The task is to find the strain along [001] under uniaxial stress at which MgZn2O3 (I4/mmm) has a mean nearest-neighbour distance of 2.085 Å, give or take 0.002 Å. We use MS2 in VASP and try one setting after another. Only -2.25, -1.5, -0.75 and 0 % are available as settings for the runs, and any answer must be chosen from among them.

The first run is made at -2.25 % and gives a value of 2.071 Å. With a value that is too low, we can use what physics tells us to pick the next setting. In this case stretching a crystal usually moves its atoms apart, which points toward -0.75 %, and that setting gives 2.103 Å.

A straight line through the last two runs reaches the target at about -1.59 %. The nearest setting available is -1.5 %, and it gives 2.086 Å. That result is close enough to the target, 2.085 Å, and the search ends after three runs.